Calculations with LDA in SIESTA were run on 11 films that contain arsenic, one at a time, to find one whose ionisation energy reached 5.29 eV within 0.02 eV. Geometry: relaxed with PBE prior to the calculations recorded here. The table below records the band gap of the candidates, taken from earlier calculations.

```
candidate           crystal structure    film  band gap (eV)
Ga2In3AsP4(11-20)                 R3m   8.2 Å            1.3
GaInAs2(11-20)                    R3m   4.2 Å            1.6
AlIn2SbAs2(100)                  Imm2   6.5 Å            0.3
AlGa2As3(11-20)                  P3m1   6.1 Å            0.3
Ga5As4P(11-20)                    R3m   4.0 Å            1.6
ScAsO4(110)                  I4_1/amd   7.2 Å            2.9
AlGa2In2As5(11-20)                R3m   4.2 Å            1.6
GaIn2As3(11-20)                  P3m1   8.5 Å            0.9
Al2GaAs3(100)                    Imm2   6.1 Å            0.3
Ga2SbAs(11-20)                    R3m   6.4 Å            0.2
Al5AsP4(100)                      I-4  17.6 Å            0.5
```

For films that contain arsenic, earlier results showed band gap and ionisation energy rising together: where the band gap was larger, the ionisation energy was mostly higher as well. The candidates were chosen accordingly.

1. First candidate: ScAsO4(110). Its ionisation energy came out as 7.95 eV.
2. Result too high. Moved to a smaller band gap with Ga2SbAs(11-20) (0.2 eV): 4.94 eV.
3. Linear estimate from the last two results: target at a band gap of about 0.5 eV. Closest remaining candidate was Al5AsP4(100) (0.5 eV). Result: 5.11 eV.
4. A straight line through the last two results put the target at a band gap of about 0.8 eV. Of those left, GaIn2As3(11-20) came nearest (0.9 eV) and gave 5.11 eV.
5. Too low, so a crystal with a larger band gap was taken next: Ga2In3AsP4(11-20) (band gap 1.3 eV). It gave 5.28 eV.

That matched the target of 5.29 eV within the tolerance, and the search among crystals stopped here.